Out of 9 elemental crystals, which one comes to a bulk modulus of 62 GPa, within 7 GPa? We check the candidates one after another with vdW-DF-cx in VASP. Previous calculations provide a starting point: the volume per atom of each candidate, shown here.

| candidate | structure | volume per atom (Å³) |
|---|---|---|
| Ta | bcc | 17.755 |
| Ge | diamond | 23.605 |
| Se | P3_121 | 24.240 |
| Te | P3_121 | 32.393 |
| Ni | fcc | 10.453 |
| Pt | fcc | 15.171 |
| Sn | diamond | 35.284 |
| Pd | fcc | 14.619 |
| Al | fcc | 16.350 |

Among elemental crystals, a larger volume per atom has mostly gone together with a lower bulk modulus in earlier results. That helps decide which candidate to try.

Our first calculation, for Te, gives 37 GPa.

Since the value falls short, we look for a smaller volume per atom and choose Se, with 24.240 Å³. Its result is 32 GPa.

Se breaks the rule of thumb. Its result lies further from the target, which shows that the volume per atom alone does not decide the outcome. Since the value falls short, we look for a smaller volume per atom and choose Ta, with 17.755 Å³. Its result is 210 GPa.

A linear estimate from the last two results points to a volume per atom near 23.147 Å³. Of those still untested, Ge is closest at 23.605 Å³, and it comes out at 64 GPa.

That matches the target of 62 GPa, so this crystal is the one the search was after.